This search looks through 8 aluminium vacancies for a defect formation energy of 3.458 eV, within 0.400 eV. I ran SevenNet-0 calculations in SevenNet 0.13.0 for one candidate after another. The outward shift of the neighbours of each candidate is known from earlier calculations and is listed below.

```
candidate    crystal structure                                       defect  mean outward shift of neighbours (Å)
Al4Ni                     R-3m   Al vacancy (3-fold site), cell of 34 atoms                                 -0.03
AlInO3                     R3c                 Al vacancy, cell of 39 atoms                                  0.18
AlCu3                     Pmmn                 Al vacancy, cell of 31 atoms                                 -0.04
Al4GaAsP4                   Cm   Al vacancy (site 1 of 4), cell of 29 atoms                                 -0.26
Al5InAs3P3                  Cm   Al vacancy (site 1 of 5), cell of 23 atoms                                  0.16
ZnAl3GaCdO8                R3m                 Al vacancy, cell of 27 atoms                                  0.20
AlCo                 CsCl type                 Al vacancy, cell of 31 atoms                                  0.02
Al10Sb5As4P                 P1  Al vacancy (site 4 of 10), cell of 39 atoms                                 -0.23
```

I guide the choice by a trend seen in earlier results for aluminium vacancies: those with a larger outward shift of the neighbours mostly have a higher defect formation energy.

I began with the Al vacancy in AlInO3, whose defect formation energy I calculated as 11.022 eV.

Since the value exceeds the target, I took the Al vacancy in Al10Sb5As4P, whose outward shift of the neighbours is smaller at -0.23 Å. The result was 1.526 eV.

The result is below the target. Next came the Al vacancy in AlCu3, with a larger outward shift of the neighbours of -0.04 Å, which gave 1.885 eV.

Since the value falls short of the target, I took the Al vacancy in AlCo, whose outward shift of the neighbours is larger at 0.02 Å. The result was 3.341 eV.

This is the crystal the search was meant to find, and no further candidates need checking.